For La2GeI2 (C2/m), we seek the share of La replaced by Y at which the lattice parameter a comes to 7.565 Å within 0.020 Å, using PBE+D3(BJ) calculations in the unnamed code. Calculations are available only at 0, 25, 50, 75 and 100 %, so the answer must be chosen from these settings.

Starting at 0 % gives 7.668 Å. The value from the first run, made at a limiting setting, exceeds the target. The search therefore continues on the only side left, where 50 % gives 7.479 Å. The last two points, joined by a straight line, meet the target at roughly 27 %. The closest available setting is 25 %, with a result of 7.569 Å. The target of 7.565 Å is thereby reached within the tolerance, after three runs in total.